For GeSn2Se6 (P-31m), the biaxial strain in the (0001) plane is sought at which the maximum zone-centre phonon frequency without LO shift equals 258.3 cm⁻¹ within 1.0 cm⁻¹. The search uses r2SCAN+D3(BJ) as implemented in GPAW 26.7.0. It should be borne in mind that the workflow permits runs at -1.2, 0, +1.2 and +2.4 % alone.

The search begins at +1.2 %, where the value is 262.3 cm⁻¹.

That is too high, but which way to go is not yet known from one run. A trial at +2.4 % gives 255.7 cm⁻¹. The target of 258.3 cm⁻¹ falls between the results for +1.2 % and +2.4 %, two neighbouring settings, and outside the tolerance of both. The search therefore closes with no setting found. The nearest result is 255.7 cm⁻¹, from +2.4 %, and a straight-line estimate places the target at about +1.9 %.